## Dependence of the density of Al2Se3 (R3) on biaxial strain in the (0001) plane

This section determines the biaxial strain in the (0001) plane for which the density of Al2Se3 (R3) is 3.839 g/cm³ within 0.009 g/cm³. All runs use r2SCAN in VASP. Runs are available at 0, +0.75, +1.5 and +2.25 % and at no intermediate or further settings.

The run at +1.5 % is the first and gives 3.776 g/cm³. So far the result is too low. From physics, stretching a crystal usually lowers its density. Accordingly, 0 % was run next, and it gave 3.864 g/cm³. From the last two runs, a linear estimate gives roughly +0.43 %. The next run is therefore at +0.75 %, the nearest possible setting, and gives 3.819 g/cm³. No available setting meets the target. The neighbouring settings 0 % and +0.75 % give results on either side of 3.839 g/cm³, both outside the tolerance. +0.75 % comes closest with 3.819 g/cm³, and linear interpolation places the target at about +0.42 %.